# Transverse strain of Al2GaAs2P (P3m1) as a function of strain along [0001] under uniaxial stress

The aim is to find the strain along [0001] under uniaxial stress at which Al2GaAs2P (P3m1) has a transverse strain of 0.112 %, within 0.020 %. Method: SevenNet-l3i5 in SevenNet. Runs are possible only at the following settings: -1, -0.5, +0.5 and +1 %.

At -1 % the result is 0.226 %. The value so far is too high. Since a crystal that is stretched in one direction usually shrinks across it, the next setting is +0.5 %. It gives -0.106 %.

The last two results, joined by a straight line, hit the target at about -0.48 %. A run at -0.5 %, the nearest setting, gives 0.113 %. This meets the target of 0.112 %: -0.5 % gives 0.113 %.